# Screening crystals of four elements by maximum zone-centre phonon frequency without LO shift

The search covers 11 crystals of four elements and seeks a maximum zone-centre phonon frequency without LO shift of 239.2 cm⁻¹, within 20.0 cm⁻¹, using PET-OMat-S in UPET for one candidate after another. The following table gives the mean nearest-neighbour distance of each candidate from earlier calculations.

| candidate | mean nearest-neighbour distance (Å) |
|---|---|
| Mn2NiPtSb2 (P-62m) | 2.618 |
| GaIn3SbP3 (Pmm2) | 2.540 |
| MnAlNiPd (P4mm) | 2.540 |
| HfTiRu4Si4 (P4/mmm) | 2.482 |
| CaV4CuO12 (P-1) | 1.779 |
| AlIn6As5N2 (Cm) | 2.378 |
| Pt2RuMo3Si3 (P3m1) | 2.514 |
| Zr2Hf3C4N (Cm) | 2.306 |
| SrHfZn6Ge3 (P-6) | 2.659 |
| ZnPb2Te2S (P3m1) | 2.797 |
| Zn3HgSeS3 (P3m1) | 2.405 |

Earlier results for crystals of four elements show that those with a larger mean nearest-neighbour distance mostly have a lower maximum zone-centre phonon frequency without LO shift. This guides the choice of candidates.

A calculation for Zn3HgSeS3, the first candidate, gives a maximum zone-centre phonon frequency without LO shift of 315.1 cm⁻¹. Too high. A candidate with a larger mean nearest-neighbour distance follows, namely HfTiRu4Si4 at 2.482 Å, and yields 508.6 cm⁻¹. With HfTiRu4Si4, the result drifts away from the target, so the rule based on the mean nearest-neighbour distance does not hold here. Since the value lies above the target, the search picks ZnPb2Te2S, whose mean nearest-neighbour distance of 2.797 Å is larger. It gives 216.7 cm⁻¹. A straight line through the last two results puts the target at a mean nearest-neighbour distance of about 2.773 Å. Among the remaining candidates, SrHfZn6Ge3 comes nearest (2.659 Å) and gives 211.2 cm⁻¹. Against the rule of thumb, SrHfZn6Ge3 lands further from the target. The mean nearest-neighbour distance is not all that counts. Since the value lies below the target, the search picks Mn2NiPtSb2, whose mean nearest-neighbour distance of 2.618 Å is smaller. It gives 227.7 cm⁻¹. After five runs, Mn2NiPtSb2 reaches the target with a value of 227.7 cm⁻¹.